**Searching crystals that contain titanium for a target formation energy**

One candidate at a time, calculations with PBE in CP2K determine the formation energy until one of 12 crystals that contain titanium gives −0.528 eV/atom within 0.100 eV/atom.

Each candidate already has a calculated volume per atom from earlier work, listed here:

| candidate | structure | volume per atom (Å³) |
|---|---|---|
| Ti2TaNbSi8 | Amm2 | 14.75 |
| TiNiSi | half-Heusler | 14.47 |
| SrZrTiPbO6 | I-4 | 13.46 |
| Ti2SiGeN4O2 | P1 | 15.08 |
| TiTa | Cmmm | 17.68 |
| TiSiGe2 | P-4m2 | 23.90 |
| Mg2HfTiO6 | R3m | 12.91 |
| Ti2NbCN2 | I4/mmm | 10.28 |
| Zr2HfTiO8 | I-42m | 11.23 |
| TiPd | CsCl type | 16.06 |
| MgTiAl2N4 | P-6m2 | 11.11 |
| TiAl8CuRh2 | Cmmm | 17.79 |

The search relies on a trend from earlier results for crystals that contain titanium: where the volume per atom is larger, the formation energy is mostly higher as well. The first candidate is TiTa. Its formation energy is 0.071 eV/atom. Since the value lies above the target, the search picks TiPd, whose volume per atom of 16.06 Å³ is smaller. It gives −0.461 eV/atom. This crystal meets the target of −0.528 eV/atom, so no further candidate follows.